For 11 point defects in crystals that contain aluminium, the aim was to find one with a substitution energy of 1.682 eV, within 0.100 eV. The substitution energy was obtained one candidate at a time, with PBE in VASP. The distance to the site's neighbours of each candidate is known from earlier calculations and is listed below.

| candidate | crystal structure | defect | mean distance to neighbours (Å) |
|---|---|---|---|
| TiTaAl6 | P4/mmm | Sc-doped, +1% biaxial strain in the (001) plane, cell of 32 atoms | 2.88 |
| MgAl2O4 | R3m | F-doped, cell of 28 atoms | 2.10 |
| AlGaIn2O6 | P-6m2 | Sn-doped, cell of 30 atoms | 2.14 |
| Ga3AlAs4 | Amm2 | Bi-doped, cell of 32 atoms | 2.68 |
| Zr4AlCdC2 | P-6m2 | Sn-doped, −0.75% biaxial strain in the (0001) plane, cell of 32 atoms | 3.19 |
| Sc2AlGaO6 | R3 | Ge-doped, cell of 40 atoms | 2.10 |
| ZrAl3 | I4/mmm | Cd-doped, cell of 36 atoms | 2.97 |
| SrAl2Si2 | P-3m1 | Ba-doped, cell of 30 atoms | 3.25 |
| AlCu6Ir | P4/mmm | Au-doped, cell of 32 atoms | 2.66 |
| MgAl | R-3m | Sn-doped, cell of 32 atoms | 3.11 |
| ScAl2InN4 | I-4 | Pb-doped, cell of 32 atoms | 2.32 |

Earlier results for point defects in crystals that contain aluminium show that those with a larger distance to the site's neighbours mostly have a lower substitution energy, and this was used to guide the choice of candidates.

The first calculation was done for Au-doped AlCu6Ir and gave a substitution energy of −0.322 eV. To bring the result up, F-doped MgAl2O4 was taken next, as its distance to the site's neighbours of 2.10 Å is smaller. It gave 2.627 eV. A straight line through the last two results puts the target at a distance to the site's neighbours of about 2.28 Å. Of the candidates left, Pb-doped ScAl2InN4 comes nearest (2.32 Å), and it gave 2.211 eV. No crystal meeting the criteria was identified in three runs. A distance to the site's neighbours in the range 2.32 Å to 2.66 Å is indicated by the results and by the rule used for the search, but no candidate that has not yet been tried lies in that range. The best result, 2.211 eV, was obtained for Pb-doped ScAl2InN4.